Sought is the share of N replaced by As that brings the mean nearest-neighbour distance of AlIn2N3 (Cmc2_1) to 2.411 Å, to within 0.030 Å, as calculated with PBE in VASP. The setting must be one of 0, 33.3, 50, 83.3 and 100 %, as no other runs are possible.

At 50 %, the first run gives 2.192 Å. The result lies below the target. To find the direction, a second run is made at 0 %: 2.039 Å. The value moved away from the target. Going the other way, to 100 %, gives 2.574 Å. A straight line through the last two runs reaches the target at about 70 %. The nearest available setting is 83.3 %, which gives 2.395 Å. At 83.3 % the result is 2.395 Å, which meets the target of 2.411 Å. That took four runs in all.

Each run mentioned above appears in the following table, in the order it was made.

| share replaced (%) | mean nearest-neighbour distance (Å) |
|---|---|
| 50 | 2.192 |
| 0 | 2.039 |
| 100 | 2.574 |
| 83.3 | 2.395 |